For Zr2Fe (I4/mcm), the thickness of a film with (101) faces was sought at which the density of states near the Fermi level equals 1.127 states/eV per atom, within 0.005 states/eV per atom. The answer was obtained from r2SCAN calculations in the unnamed plane-wave code. Calculations are restricted to the settings 4.2, 6.3, 8.3 and 10.4 Å, and no others can be run.

At 4.2 Å, the first run gave 1.158 states/eV per atom. Since the first run already used an extreme setting and its value came out too high, the search could only continue in one direction. The next run was made at 6.3 Å, which gave 1.154 states/eV per atom.

Going further in the same direction, a run at 8.3 Å was made, giving 1.127 states/eV per atom. The target of 1.127 states/eV per atom is met within the tolerance, so no further runs were needed.

For reference, the runs are collected in the table below, in order of execution.

```
thickness (Å)  DOS within 0.2 eV of the Fermi level (states/eV per atom)
4.2                                                                1.158
6.3                                                                1.154
8.3                                                                1.127
```